The task is to find the biaxial strain in its plane that brings the band gap of ZrSn3S8 (single layer) to 1.116 eV, within 0.005 eV. Each run is a calculation with rSCAN in GPAW 26.7.0. Before these calculations, all structures were relaxed with r2SCAN. Runs are possible at -2.4, -1.2, 0, +1.2 and +2.4 %, and at no other setting.

We begin at +1.2 %. The result is 1.141 eV. The value is above the target. The direction to move is not yet known, so we try -1.2 %. The result is 1.095 eV.

A straight line through the two latest results suggests about -0.1 %. Since 0 % is the nearest setting, we run there. It gives 1.117 eV. The result is close enough to 1.116 eV. The search is complete after three runs.